**Search over share of Te replaced by S for a specified lattice parameter b of WTe2 (single layer)**

The aim is to find the share of Te replaced by S that brings the lattice parameter b of WTe2 (single layer) to 6.013 Å, within a tolerance of 0.030 Å. The calculations are carried out with PET-OMAD-S in UPET 0.3.1. The accessible settings are limited to 0, 25, 62.5, 87.5 and 100 %, and the answer is therefore confined to these values.

Starting at 25 %, the calculation yielded 6.086 Å. As the value is too high and the direction is not yet known, a second point was calculated at 87.5 %. The result was 5.738 Å. Since the results at 25 % and 87.5 % bracket the target, 62.5 % was chosen next. The result was 6.018 Å. The result agrees with the target of 6.013 Å within the tolerance, so no further runs are needed. The search took three runs. Interpolating between the runs, exactly 6.013 Å would be reached at about 62.9 %.